# Finding the pressure that gives Ga6In2Te3Se5 (P3m1) the wanted mean nearest-neighbour distance

This entry searches for the pressure at which the mean nearest-neighbour distance of Ga6In2Te3Se5 (P3m1) is 2.539 Å, allowing 0.001 Å. SevenNet-l3i5+D3(BJ) calculations in SevenNet supply the values. Runs are possible only at the following settings: 0, 0.5, 1 and 2 GPa.

The first run, at 0 GPa, gives 2.551 Å. So far the result is too high. It is known that pressure usually brings the atoms closer together. That points to 1 GPa as the next setting, and it gives 2.539 Å. This meets the target of 2.539 Å within the tolerance, which ends the search.